At what pressure does the density of TaAlO4 (Cmmm) come to 7.54 g/cm³, within 0.01 g/cm³? Calculations with PBEsol in Quantum ESPRESSO provide the answer. I could run the calculations only at the following settings: 0, 3, 6 and 9 GPa.

The first run, at 0 GPa, gave 7.27 g/cm³. It is known that pressure raises the density. Because the current value was too low, this pointed to 6 GPa as the next setting, and the run there gave 7.46 g/cm³. From a straight line through the previous two runs, I estimated about 8.5 GPa. The nearest setting available was 9 GPa, where the value came out as 7.54 g/cm³. This falls within the tolerance, and the search was complete.